**On the share of Cd replaced by Mg at which CdI2 (single layer) attains a prescribed mean nearest-neighbour distance**

At what share of Cd replaced by Mg does the mean nearest-neighbour distance of CdI2 (single layer) come to 2.949 Å, within a tolerance of 0.004 Å? This is settled by calculations at the PBE level in Quantum ESPRESSO 7.5. Calculations are, however, available only at 0, 25, 50, 75 and 100 %, so the answer must be drawn from these settings alone.

The calculation at 75 % returns 2.961 Å. As the value is above the target and the direction is not yet known, a second point is taken at 50 %, giving 2.971 Å. The last step went the wrong way, so the next run is at 100 %, on the other side. It gives 2.949 Å. This agrees with the target of 2.949 Å to within the tolerance, and the search ends after three runs.